This section records a search for the strain along [0001] under uniaxial stress that brings the band gap of Mg8SeS7 (P3m1) to 2.720 eV, with a tolerance of 0.007 eV. All runs use PBEsol in VASP. Calculations are available only at the following settings: -1, -0.5, 0, +0.5 and +1 %.

A first calculation at 0 % gives 2.655 eV. The value is too low. As a single run gives no direction, a second is made at +0.5 %, giving 2.620 eV. Drawing a straight line through the last two results gives about −0.93 % for the target. The run is made at −1 %, the nearest available setting, and yields 2.721 eV. This is within the tolerance, and the search ends after three runs.